At which pressure does the Fermi velocity of Sb (Pm-3m) come to 16.04 ×10⁵ m/s, within 0.02 ×10⁵ m/s? The question was answered with LDA calculations carried out in CP2K 2026.2. Runs are available at 0, 1.5, 3, 4.5 and 6 GPa and at no other settings, which means the setting in question can only be one of these.

A first calculation at 6 GPa yields 16.23 ×10⁵ m/s.
With the first run placed at an extreme setting and its result too high, the remaining choices all lay on one side of it. The search therefore continued with 3 GPa, and the result there was 16.03 ×10⁵ m/s.
Since the value is within the tolerance, the search ends at this run, having used two runs in total.